Target: a strain normal to the plane of 0.6 % for HgPBr (Cm), within 0.1 %. Calculations with PBE+D3(BJ) in VASP search over biaxial strain in the (001) plane. Runs can be made at -1.5, -0.75, +0.75 and +1.5 % and at no other settings.

Starting at +1.5 % gives -0.6 %. So far the result is too low, and a crystal that is stretched in a plane usually gets thinner across it. The search therefore moves to +0.75 %: -0.3 %. The last two runs, joined by a straight line, point to about -1.50 %. -1.5 % is the closest available and gives 0.6 %. That is close enough to 0.6 %, within tolerance, so no further run is made.